Target: a density of 3.98 g/cm³ (within 0.01 g/cm³) for TiSi2 (Cmcm). The pressure is varied and each setting is calculated with PBE in the unnamed plane-wave code. Calculations are available only at -1, 0, 1.8, 4.2, 9, 18, 30, 45 and 60 GPa.

The search begins at 30 GPa with a result of 4.74 g/cm³. The value so far is too high. Since pressure raises the density, the next run uses 1.8 GPa, which gives 4.07 g/cm³.

By linear estimate from the last two runs, the target lies near -2.0 GPa. The run at -1 GPa, the closest setting available, gives 3.98 g/cm³. With this run the target of 3.98 g/cm³ is reached within the tolerance, after three runs in all.